I want to find the shear strain between [1-100] and [0001] at which HgSnCO (R3m) has a maximum zone-centre phonon frequency without LO shift of 571 cm⁻¹, within 1 cm⁻¹. For this I use PBE in VASP 6.6.1. Runs are possible at 0, +1.8, +3.6 and +5.4 %, and at no other settings.

Starting at 0 %, I find 565 cm⁻¹. My first run used a setting at one end of the range, and the value came out too low. That leaves settings on one side only, so I try +3.6 % next, which gives 571 cm⁻¹. That meets the target 571 cm⁻¹ within the tolerance, and I stop.